We want the biaxial strain in the (110) plane at which the strain normal to the plane of IrO2 (rutile) reaches -0.787 %, within 0.100 %. r2SCAN calculations in VASP answer this. The runs exist for -2, -1, +1 and +2 %, and for no other settings.

At -2 % the calculation gives 1.167 %. Physics points the way here: a crystal that is stretched in a plane usually gets thinner across it. With the value too high, we pick -1 %. The result is 0.560 %.

We draw a straight line through the last two results. It hits the target near +1.2 %. We run at +1 %, the closest setting, and get -0.526 %. The value moves toward the target but stops short. We push on to +2 %. This gives -1.021 %. The target of -0.787 % sits between the results of +1 % and +2 %, two adjacent settings. Neither is close enough. So the search stops here. The nearer one is +2 %, which gives -1.021 %. A straight line between them meets the target at about +1.5 %.

Each run from the steps above has one row in the table. The rows follow the order of the runs.

<table>
<tr><th>strain (%)</th><th>normal strain (%)</th></tr>
<tr><td>-2</td><td>1.167</td></tr>
<tr><td>-1</td><td>0.560</td></tr>
<tr><td>1</td><td>-0.526</td></tr>
<tr><td>2</td><td>-1.021</td></tr>
</table>